The task is to find the biaxial strain in the (100) plane at which KLaSn2O6 (P4/mmm) has a volume per atom of 13.703 Å³, to within 0.030 Å³. The volume per atom is calculated with PBEsol in VASP. We are restricted to runs at -1.6, -0.8, 0, +0.8 and +1.6 %.

At 0 %, the first calculation gives 13.396 Å³. The value so far is too low. Since stretching a crystal usually gives it more volume, the next setting to try is +0.8 %, which gives 13.549 Å³. A linear estimate based on the last two runs gives about +1.61 %. Running at the nearest setting, +1.6 %, yields 13.706 Å³. This is within the tolerance of the target, so the search ends here.